### Finding a crystal with a given transverse speed of sound among crystals of space group P6_3/mmc that contain silicon

The task: find one of 12 crystals of space group P6_3/mmc that contain silicon whose transverse speed of sound is 4.6 km/s, within 0.1 km/s. We calculate candidates one by one with PET-OMAD-S in UPET. The mean atomic mass of every candidate is already known. The table lists it.

```
candidate	mean atomic mass (u)
LiLaSi	58.0
LaRu3SiGe	90.5
Nb2SiAs	72.2
HfBeSi	71.9
TaBeSi	72.7
SiGe3C2	45.0
TiBeSi	28.3
LaSiGe	79.9
Ti3SiC2	32.6
Ta3SiC2	99.2
ZrBeSi	42.8
Si	28.1
```

For crystals of space group P6_3/mmc that contain silicon, earlier results link the two properties: when the mean atomic mass is higher, the transverse speed of sound is mostly lower. We choose candidates with this in mind. Candidate one is LaSiGe. The calculation gives 2.2 km/s. Too low. Si has a lower mean atomic mass, 28.1 u. Its result is 4.6 km/s. That matches the target of 4.6 km/s, and we stop here after two runs.